Calculations with Stillinger-Weber in LAMMPS, made for one candidate at a time, are to find which of 12 crystals of space group Amm2 that contain sulfur has a longitudinal speed of sound of 4.2 km/s, within 0.1 km/s.

For all candidates, the mean atomic mass is known beforehand. It is listed below.

| candidate | mean atomic mass (u) |
|---|---|
| Cd2Hg2TeSeS2 | 112 |
| CdHg3SeS3 | 111 |
| ZnCd3Te3S | 102 |
| Zn4TeSe2S | 72 |
| ZnCd2HgS4 | 77 |
| Cd4SeS3 | 78 |
| Hg4TeSe2S | 140 |
| Hg4TeSeS2 | 134 |
| Cd4TeSeS2 | 90 |
| CdHg3TeSeS2 | 123 |
| ZnHg3TeSe2S | 123 |
| ZnCd3TeSe2S | 90 |

Since earlier results for crystals of space group Amm2 that contain sulfur mostly pair a higher mean atomic mass with a lower longitudinal speed of sound, the candidates are chosen accordingly. The calculation for the first candidate, CdHg3SeS3, yields 3.7 km/s. To raise the value, a crystal with a lower mean atomic mass is needed. Cd4TeSeS2, with 90 u, gives 4.2 km/s. The search ends with Cd4TeSeS2, whose value of 4.2 km/s lies within the tolerance, after two runs.